# Finding the biaxial strain in the (100) plane that gives TiWO4 (Cmmm) a target mean nearest-neighbour distance

At what biaxial strain in the (100) plane does the mean nearest-neighbour distance of TiWO4 (Cmmm) come to 1.9595 Å, within 0.0009 Å? To find out, we ran PBEsol calculations in Quantum ESPRESSO 7.5 at several settings. The calculations can only be carried out at -1.5, -1, -0.5 and 0 %, so the answer has to come from among these settings.

The search begins at 0 %, where the value is 1.9704 Å. Our current value is too high. Physics points the way here: stretching a crystal usually moves its atoms apart. Following that, we moved to −0.5 % and obtained 1.9650 Å. From a straight line through the previous two points, the target should lie at roughly −1.01 %. Running at the nearest setting, −1 %, gives 1.9598 Å. This lies within the tolerance of the target, so the search ends here, after three runs.